**Finding the biaxial strain in the (11-20) plane that gives Fe5Ni (R-3m) a chosen strain normal to the plane**

For Fe5Ni (R-3m), the question is which biaxial strain in the (11-20) plane gives a strain normal to the plane of 2.32 % within 0.30 %. It is answered with PBE calculations, run in VASP 6.6.1. For this question the available settings are -1.6, -0.8, +0.8 and +1.6 %. No other values can be computed.

The search starts at −0.8 %, with a result of 1.20 %.

Here the value is too low, and a crystal that is stretched in a plane usually gets thinner across it. This points to −1.6 % as the next setting, which yields 2.32 %. Since this falls within the tolerance, the search is complete after two runs.